We sought the strain along [100] under uniaxial stress at which the mean nearest-neighbour distance of Si3Sn6Pb (Cm) reaches 2.6054 Å, within 0.0008 Å, using SevenNet-l3i5 calculations in SevenNet. Only the settings -4.5, -3, -1.5 and 0 % are accessible in the present set of runs.

At 0 %, the initial calculation yields 2.6204 Å. At this stage the result was too high. It is known that stretching a crystal usually moves its atoms apart, so -3 % was chosen next, giving 2.6098 Å. The linear estimate from the last two runs is about -4.2 %. Choosing the nearest setting, -4.5 %, gives 2.6053 Å. Since this result is within the tolerance, no further runs were needed. In total, the search took three runs.